The objective was a mean nearest-neighbour distance of 2.363 Å (tolerance 0.001 Å) for Si (diamond), adjusted through the biaxial strain in the (001) plane. Runs were done in the unnamed plane-wave code with PBEsol. The available runs covered 0, +1, +2 and +3 %, and nothing in between or beyond.

A first calculation at 0 % returned 2.353 Å. Because stretching a crystal usually moves its atoms apart, and because the value so far was too low, the search continued with +2 %. This run gave 2.372 Å.

A straight line through the last two runs reached the target at about +1.1 %. The nearest available setting was +1 %, which gave 2.362 Å. This satisfied the target value, 2.363 Å, within the tolerance. The search was stopped after three runs.